This part of the data set records a search for the biaxial strain in the (0001) plane that brings the band gap of GaInTeSe (R3m) to 0.169 eV, to within 0.030 eV, using calculations with PBE+D3(BJ) in VASP 6.6.1. Runs can be carried out at -3, -1.5, 0 and +1.5 % and at no other settings.

A first calculation at 0 % returns 0.360 eV.

Being too high, this first value calls for a second run to find the direction. At −3 % the result is 0.810 eV.

From a straight line through the previous two points, the target should lie at about +1.3 %. The run at +1.5 %, the closest setting available, returns 0.166 eV.

That result lies close enough to the target of 0.169 eV, and no further runs were needed.